Selecting from films with (010) faces by ionisation energy

The question is this. Which of 11 films with (010) faces has an ionisation energy of 4.943 eV, within 0.060 eV? The ionisation energy is calculated for one candidate at a time, with PW91 in GPAW 26.7.0. Each structure had first been relaxed with a different method, PBEsol. The band gap of each candidate is known from earlier calculations. The values are listed below.

| candidate | crystal structure | film | band gap (eV) |
|---|---|---|---|
| Si5Sn(010) | Imm2 | 17.8 Å, H-capped | 0.5 |
| In3As2P(010) | Imm2 | 6.4 Å | 0.5 |
| MgZn2SnO4(010) | – | 11 Å, Sn at the surface | 2.1 |
| GaAlP2(010) | Pmc2_1 | 13.3 Å | 1.6 |
| SnPb2TeSe2(010) | Immm | 13.1 Å | 0.4 |
| Si3GeSn2(010) | Imm2 | 8.3 Å, H-capped | 0.8 |
| AlGa2InS6(010) | Cm | 5.5 Å | 1.6 |
| SnSiO4(010) | Cmmm | 12.9 Å | 1.4 |
| Al3GaSb3P(010) | Cm | 8.5 Å | 0.8 |
| MgZnO2(010) | – | 11 Å, Mg at the surface | 1.7 |
| AlGa2In2As5(010) | Cm | 8.2 Å | 1.2 |

The choice is guided by a trend. For films with (010) faces, those with a larger band gap mostly show a higher ionisation energy.

The search starts with MgZnO2(010), which gives 5.265 eV. The value is too high. A smaller band gap is called for, so SnSiO4(010) comes next (1.4 eV). The result is 7.191 eV. Against expectation, SnSiO4(010) moved away from the target. The band gap is a useful guide, but not a complete one. We proceed. Being too high, the value points to a smaller band gap. Accordingly, SnPb2TeSe2(010) (0.4 eV) is calculated next, giving 3.906 eV. This is too low. The next candidate should have a larger band gap. We take AlGa2In2As5(010), with a band gap of 1.2 eV. It gives 4.973 eV. With this result the target is met. The search ends here.